The question was which of 10 single layers had a work function of 6.00 eV, within 0.06 eV. We calculated the work function one candidate at a time, with PBE+D3(BJ) in the unnamed code. Each candidate had a mean nearest-neighbour distance from previous calculations. These values are listed below.

| candidate | mean nearest-neighbour distance (Å) |
|---|---|
| Hf2Te2SeS | 2.67 |
| NbMoS4 | 2.42 |
| ZrHfTe2Se2 | 2.74 |
| TaWS4 | 2.43 |
| NbCoTe2 | 2.54 |
| AlPd5I2 | 2.70 |
| VSe2 | 2.48 |
| TiSnSe4 | 2.60 |
| NbWTe4 | 2.74 |
| TiTe2 | 2.76 |

For single layers, earlier data linked mean nearest-neighbour distance and work function. A larger mean nearest-neighbour distance mostly came with a smaller work function. That guided which candidate we tried.

A first calculation on ZrHfTe2Se2 gave a work function of 4.85 eV. The result was below the target. We chose VSe2, whose mean nearest-neighbour distance was smaller at 2.48 Å. It gave 4.95 eV. Too low. The next candidate needed a smaller mean nearest-neighbour distance. NbMoS4 had 2.42 Å and gave 6.00 eV. This was the crystal we were looking for. The search stopped.